The question was which of these 13 crystals of two elements has a mean nearest-neighbour distance of 2.409 Å, give or take 0.040 Å. I ran the candidates one by one with PBEsol in the unnamed plane-wave code. The mean atomic mass is already known for every candidate. Here it is:

| candidate | structure | mean atomic mass (u) |
|---|---|---|
| Zr2Si | P-62m | 70.2 |
| CaF2 | P6_3/mmc | 26.0 |
| TaNi3 | P6_3/mmc | 89.3 |
| Al2Co | antifluorite | 37.6 |
| PdRu | WC type | 103.7 |
| AgPd | R-3m | 107.1 |
| ZnSe | rock salt | 72.2 |
| SO3 | Pnma | 20.0 |
| Ti3Sn | Pm-3n | 65.6 |
| BaB6 | Pm-3m | 28.9 |
| InSn | NiAs type | 116.8 |
| GeSn3 | I-42d | 107.2 |
| GaSb | wurtzite | 95.7 |

Among crystals of two elements, a higher mean atomic mass mostly goes with a larger mean nearest-neighbour distance. That guides the choice here.

I started with Ti3Sn, which gave 2.665 Å.

The value was too high, so the next candidate needed a lower mean atomic mass. Al2Co has 37.6 u. Its result was 2.427 Å.

That matches 2.409 Å within the tolerance. This is the one. It took two runs.